To find out which biaxial strain in the (001) plane gives Al3Ga5N8 (Cm) an in-plane stress of 4.94 GPa, within 1.00 GPa, we carry out a series of PBE calculations in VASP 6.6.1. Calculations are available only at the following settings: -2.4, -1.2, +1.2 and +2.4 %.

The first run, at -2.4 %, gives -11.01 GPa.

The value so far is too low. Since more stretching needs more tensile stress, the next setting to try is -1.2 %, which gives -5.26 GPa.

Drawing a straight line through the two most recent results, the target lies at roughly +0.9 %. At the nearest setting, +1.2 %, the result is 4.80 GPa.

With that, the target is met within the tolerance, and the search ends.